Our task is to find, among 9 crystals of three elements, a crystal whose minimum direct gap is 1.132 eV, within 0.090 eV. Each candidate is calculated in turn with PBEsol, using SIESTA.

Below is the formation energy of each candidate, taken from earlier calculations.

```
candidate,structure,formation energy (eV/atom)
GeSnTe2,Cm,-0.219
Ba2SiO4,I4/mmm,-2.930
CaTiN2,I-42d,-1.695
Zr2N2O,I4/mmm,-2.382
K4ZnP2,R-3m,-0.406
K2Na3I5,I4/mmm,-1.604
YPS4,I-4,-0.986
Ag2SnCl6,Fm-3m,-0.572
ScPS4,I-4,-0.959
```

For crystals of three elements, earlier results suggest that formation energy and minimum direct gap mostly move in opposite directions. A candidate with a higher formation energy is therefore likely to have a smaller minimum direct gap, and we choose accordingly.

First we calculate GeSnTe2 and find 0.284 eV.

The result is below the target. We therefore try ScPS4, with a lower formation energy of -0.959 eV/atom, and obtain 1.528 eV.

A straight line through the last two results puts the target at a formation energy of about -0.723 eV/atom. Among the crystals left, Ag2SnCl6 comes nearest, with -0.572 eV/atom, and it gives 1.562 eV.

The value for Ag2SnCl6 lies further from the target, which the rule of thumb did not predict. So the formation energy is not all that matters, and we go on. Since we are above the target, we choose a crystal with a higher formation energy. K4ZnP2, at -0.406 eV/atom, gives 1.099 eV.

That is close enough to the target of 1.132 eV, so this crystal is our answer.